# Screening crystals that contain vanadium for a target Debye temperature

This search covers 11 crystals that contain vanadium and targets a Debye temperature of 239.2 K within 20.0 K. The Debye temperature is calculated for each candidate in turn, with SevenNet-l3i5 in SevenNet.

For each candidate, the volume per atom is already known from earlier calculations:

| candidate | structure | volume per atom (Å³) |
|---|---|---|
| V6FePt | Pm-3 | 13.125 |
| TiV3Co2Pd2Si4 | Pm | 13.261 |
| TiTaVC3 | Imm2 | 10.222 |
| V3Rh5 | Amm2 | 13.872 |
| VNiAs | half-Heusler | 14.977 |
| ZrHfVN3 | Imm2 | 11.044 |
| VMo2C3 | P-6m2 | 10.071 |
| TiVCN | P4/mmm | 9.355 |
| TiTa2V2C5 | I4/mmm | 10.298 |
| Hf4V2C3N3 | Pm | 11.074 |
| VW4N5 | I4/m | 10.107 |

Among crystals that contain vanadium, a larger volume per atom has mostly gone with a lower Debye temperature in earlier results. We use this to pick candidates. The first candidate is VW4N5, with a Debye temperature of 292.0 K. To bring the value down, the search moves to a larger volume per atom and takes TiTa2V2C5 (10.298 Å³), which gives 644.9 K. For TiTa2V2C5, the value went the wrong way despite its volume per atom, which shows that other factors matter too. The search goes on. To bring the value down, the search moves to a larger volume per atom and takes VNiAs (14.977 Å³), which gives 250.2 K. That matches the target of 239.2 K, so this is the crystal sought.